### The biaxial strain in the (100) plane at which W4Mo (C2/m) reaches a target density

We search for the biaxial strain in the (100) plane that sets the density of W4Mo (C2/m) to 17.129 g/cm³ within 0.020 g/cm³. Each run uses PBE in CP2K 2026.2. Calculations are available only at 0, +0.8, +1.6 and +2.4 %.

We start at 0 %. This gives 17.284 g/cm³.

The current result is too high. It is known that stretching a crystal usually lowers its density. This points to +1.6 %, which yields 16.955 g/cm³.

A linear estimate from the last two runs points to about +0.75 %. We run the closest available setting, +0.8 %. This yields 17.119 g/cm³.

With this result inside the tolerance, the search stops.